## Selecting from crystals of space group C2/m by effective hole mass

Our task is to find, among 11 crystals of space group C2/m, a crystal whose effective hole mass is 0.62 mₑ, within 0.05 mₑ. Each candidate is calculated in turn with PBE+D3(BJ), using GPAW. We start from values of minimum direct gap that were already calculated for every candidate:

| candidate | minimum direct gap (eV) |
|---|---|
| NbS2Cl2 | 1.340 |
| ScAuI4 | 0.367 |
| ZrHf4S10 | 0.900 |
| GaTe | 0.789 |
| WTeS | 1.101 |
| MgCdCl4 | 4.109 |
| ZrPtS4 | 0.692 |
| GaAgCl4 | 1.979 |
| BiS2 | 1.228 |
| Zn3Bi2S2Cl8 | 2.793 |
| BiSe2 | 0.679 |

Among crystals of space group C2/m, a larger minimum direct gap has mostly gone together with a larger effective hole mass in earlier results, and this guides our choice.

The search opens with BiSe2. Its effective hole mass is 0.22 mₑ.

The result is below the target. We therefore try NbS2Cl2, with a larger minimum direct gap of 1.340 eV, and obtain 2.12 mₑ.

By a straight-line estimate, we want a minimum direct gap of about 0.818 eV. The remaining candidate closest to this is GaTe, at 0.789 eV, and it gives 0.24 mₑ.

Joining the last two results by a straight line, we expect the target at a minimum direct gap near 0.900 eV. The closest remaining candidate is ZrHf4S10 (0.900 eV), which gives 0.65 mₑ.

That is close enough to the target of 0.62 mₑ, so this crystal is our answer.